### Finding the biaxial strain in its plane that gives InSe (single layer) a target band gap

The band gap of InSe (single layer) should come to 1.801 eV, within 0.030 eV. I search over the biaxial strain in its plane, with GLLB-SC in GPAW. The geometries come from an earlier PBE relaxation. I have no settings other than 0, +1, +2 and +3 % to work with.

At 0 % the result is 2.471 eV.

Since the first run sat at an extreme setting and gave too high a value, only one direction is left to search. The next run used +1 %. It gave 2.238 eV.

Drawing a straight line through the last two results, I expect the target at about +2.9 %. At +3 %, the nearest setting, the result is 1.789 eV.

That meets the target of 1.801 eV, and I end the search.